**Determination of the strain along [111] under uniaxial stress at which GeC (zinc blende) attains a prescribed band gap**

The task is to find the strain along [111] under uniaxial stress at which the band gap of GeC (zinc blende) reaches 1.815 eV, within 0.007 eV. This is answered by calculations with r2SCAN in the unnamed plane-wave code. Calculations can be carried out only at the following settings: 0, +1.2, +2.4 and +3.6 %.

A first run is made at 0 %. It gives 1.898 eV. The first run, at the extreme setting, gave a value that was too high, which leaves only one direction open. The run at +2.4 % comes next and yields 1.816 eV. This result is acceptable within the tolerance, which ends the search.